## Biaxial strain in the (001) plane as a means of setting the volume per atom of Ti2Ni2Si3Ge (Pm)

The aim is to identify the biaxial strain in the (001) plane for which Ti2Ni2Si3Ge (Pm) exhibits a volume per atom of 14.505 Å³ within 0.030 Å³. The calculations employ PBE as implemented in Quantum ESPRESSO 7.5. Calculations could be carried out only at 0, +1, +2 and +3 %.

We begin at +1 %, which gives 14.265 Å³. The current value is too low. As stretching a crystal usually gives it more volume, the appropriate next setting is +2 %, for which the calculation returned 14.416 Å³.

The straight line through the preceding two runs meets the target at roughly +2.6 %. At the nearest available setting, +3 %, the result is 14.571 Å³. With the target of 14.505 Å³ falling between the results for +2 % and +3 %, and no further setting available between them, the search ends without a result inside the tolerance. The nearest value, 14.571 Å³, is obtained for +3 %. By linear interpolation, the target would correspond to approximately +2.6 %.

The runs described above are listed below in the order in which they were carried out.

```
strain (%)  volume per atom (Å³)
1                         14.265
2                         14.416
3                         14.571
```